For Al2Ga2As3P (P-4m2), the biaxial strain in the (001) plane is sought at which the density equals 4.221 g/cm³ to within 0.005 g/cm³. The runs use r2SCAN in the unnamed code. Calculations can be done at -1, -0.5, 0, +0.5 and +1 % and at no other setting.

The search begins at 0 %, with a result of 4.199 g/cm³.
It is known that stretching a crystal usually lowers its density. With the current value too low, the search continues at -1 %, which yields 4.245 g/cm³.
A straight line through the last two runs reaches the target at about -0.48 %. The nearest setting available is -0.5 %, which gives 4.221 g/cm³.
With this value the target of 4.221 g/cm³ is met, and no further run is needed.